Task: set the pressure so that the minimum optical phonon frequency of NaYAsBr (R3m) is 112 cm⁻¹, within 2 cm⁻¹. Method: PET-OMAD-S. Program: UPET. The choice of setting is limited to 0, 2, 4, 6 and 8 GPa.

At 6 GPa, the first run gives 108 cm⁻¹.

The value so far is too low. A second run follows at 8 GPa, to see which way to go. Result: 117 cm⁻¹.

Between 6 GPa and 8 GPa there is no further setting. The target 112 cm⁻¹ lies between their results. Neither is within the tolerance. We report 6 GPa as the closest, with 108 cm⁻¹. A straight line through the two results gives about 6.9 GPa.